This entry records the search for the biaxial strain in its plane at which the maximum zone-centre phonon frequency without LO shift of WS2 (single layer) reaches 427.44 cm⁻¹, within 0.60 cm⁻¹. Each run is an r2SCAN calculation performed in GPAW. Calculations are available only at the following settings: -0.8, 0, +0.8 and +1.6 %.

At 0 %, the initial calculation yields 436.35 cm⁻¹.

As the result exceeds the target and the direction of change is not yet known, a further run follows at -0.8 %, giving 440.43 cm⁻¹.

The straight line defined by the last two runs meets the target at approximately +1.75 %. The next run is therefore made at +1.6 %, the nearest available setting, giving 427.67 cm⁻¹.

This lies within the tolerance around the target of 427.44 cm⁻¹, and the search ends after three runs.

The following table records every run discussed here, in the sequence of execution.

```
strain (%)  max. phonon at Γ, no LO shift (cm⁻¹)
0                                         436.35
-0.8                                      440.43
1.6                                       427.67
```